The question addressed by these MACE-MPA-0 calculations in MACE is at which share of As replaced by P the volume per atom of InAs (zinc blende) equals 26.71 Å³, within a tolerance of 0.20 Å³. Runs can be performed at 0, 25, 50, 75 and 100 %, and at no settings in between.

We start at 0 %, where the calculation yields 29.72 Å³.

The opening run sat at one end of the available settings, and the value it produced was too high. The remaining candidates all lie on one side, so 50 % comes next. Its result is 28.09 Å³.

From the last two runs, a linear estimate puts the target at about 92 %. The closest setting available is 100 %, and there the result is 26.72 Å³.

This is within the tolerance of the target, so the search ends here.

Each run mentioned above appears in the table that follows, in the order in which it was performed.

| share replaced (%) | volume per atom (Å³) |
|---|---|
| 0 | 29.72 |
| 50 | 28.09 |
| 100 | 26.72 |